At which strain along [010] under uniaxial stress does the mean nearest-neighbour distance of SiGe (Ama2) come to 2.3767 Å? The answer is found by calculations with Tersoff in LAMMPS 22 Jul 2025. A deviation of up to 0.0006 Å is accepted. The available settings are limited to -2, -1, 0, +1 and +2 %.

At 0 %, the first run gives 2.3794 Å. The current value is too high. It is known that stretching a crystal usually moves its atoms apart. The search therefore moves to -1 %, which gives 2.3764 Å. The result is close enough to the target. The search finishes after two runs.